We used Quantum ESPRESSO with LDA to work out which pressure gave MgCdS2 (P3m1) a mean nearest-neighbour distance of 2.44 Å, allowing 0.01 Å either way. Only the settings 0, 2, 4 and 8 GPa are admissible for the calculations.

We started at 8 GPa and got 2.36 Å.

Since pressure usually brings the atoms closer together, and our value was too low, we went to 2 GPa next. It came out at 2.42 Å.

We drew a straight line through the last two points, which hit the target near 0.0 GPa. We ran at 0 GPa, the closest setting we had, and got 2.44 Å.

That landed within the tolerance, which ended the search.

The runs we described are gathered here in the order in which we carried them out.

| pressure (GPa) | mean nearest-neighbour distance (Å) |
|---|---|
| 8 | 2.36 |
| 2 | 2.42 |
| 0 | 2.44 |